Using WC in GPAW, candidates from 11 films with (11-20) faces that contain antimony are calculated one after another until one has an electron affinity of 3.90 eV, within 0.04 eV. Structures were relaxed beforehand with PBEsol.

Earlier calculations give the following band gap for the candidates.

| candidate | crystal structure | film | band gap (eV) |
|---|---|---|---|
| In3SbPN(11-20) | P3m1 | 8.1 Å | 0.216 |
| Ga4SbAsN2(11-20) | – | 7 Å, Sb at the surface | 0.568 |
| GaInSb2(11-20) | P3m1 | 8.9 Å | 0.969 |
| GaInBiSb(11-20) | R3m | 9.1 Å | 0.432 |
| Al2SbP(11-20) | R3m | 10.3 Å | 0.370 |
| GaBSbAs(11-20) | R3m | 7.7 Å | 0.558 |
| SrCd2Sb2(11-20) | – | 9 Å, Sb at the surface | 0.684 |
| BiSb(11-20) | R3m | 6.7 Å | 0.188 |
| SrCd2SbAs(11-20) | – | 9 Å, As at the surface | 0.454 |
| AlSb(11-20) | wurtzite | 10.9 Å | 1.124 |
| GaBSb2(11-20) | R3m | 4.0 Å | 0.989 |

Earlier results for films with (11-20) faces that contain antimony show that those with a larger band gap mostly have a smaller electron affinity. This guides the choice here.

GaInSb2(11-20) is run first and yields 3.70 eV. Too low. Next comes SrCd2Sb2(11-20), with a smaller band gap of 0.684 eV, giving 3.28 eV. Against the rule of thumb, SrCd2Sb2(11-20) moved the result away from the target, so band gap alone does not decide. The search continues. To bring the value up, In3SbPN(11-20) follows, whose band gap of 0.216 eV is smaller. Result: 4.31 eV. Joining the last two results by a straight line points to a band gap of about 0.402 eV. Among the rest, GaInBiSb(11-20), at 0.432 eV, is closest. Its result is 3.94 eV. This is the crystal the search was for, and no further candidate is checked.